Looking through crystals of space group Cm for the right band gap

My goal was to find, among 10 crystals of space group Cm, one whose band gap comes to 1.43 eV within 0.10 eV. I ran LDA calculations in SIESTA 5.4.2 for one candidate at a time. The structures themselves come from an earlier relaxation with PBEsol.

I already had the mean atomic mass for all of them:

```
candidate    mean atomic mass (u)
MgZn3O4                      35.6
YGa2BN4                      36.9
GaIn3P4                      67.3
Ta3CN2                       97.1
Y3ScSi6N8O6                  28.7
Al2In3SbAs4                  82.0
AlGa2BN4                     29.2
ScGa2B3N6                    25.1
Mg5SnO6                      28.0
TaCrN2                       65.2
```

Earlier results for crystals of space group Cm show that those with a higher mean atomic mass mostly have a smaller band gap, so I used that to guide my choice.

1. I began with Ta3CN2 and found a band gap of 0.00 eV.
2. Too low. Next I took TaCrN2, whose mean atomic mass is lower (65.2 u), and got 0.00 eV.
3. As the last result was too low, the search moved to a lower mean atomic mass and took Y3ScSi6N8O6 (28.7 u), giving 2.51 eV.
4. The last two points, on a straight line, suggest a mean atomic mass of about 44.4 u. Among those left, YGa2BN4 is nearest with 36.9 u. It came out at 1.22 eV.
5. A linear estimate from the two latest results gives a mean atomic mass near 35.6 u. I picked MgZn3O4, whose mean atomic mass of 35.6 u is closest, and found 1.46 eV.

That makes this the crystal I was after, matching 1.43 eV closely enough.